Task: find the biaxial strain in the (001) plane at which the volume per atom of CdPbTe2 (C2/m) reaches 31.330 Å³, within 0.030 Å³. We answer this with PBE calculations in GPAW 26.7.0. You can run the calculation at -1.5, -1, -0.5 and 0 %, but at no other setting.

The first run is at 0 %. It gives 31.678 Å³.

With −1 % we get 31.332 Å³. We chose this setting because the last value was too high and stretching a crystal usually gives it more volume.

This is within the tolerance, so the search ends.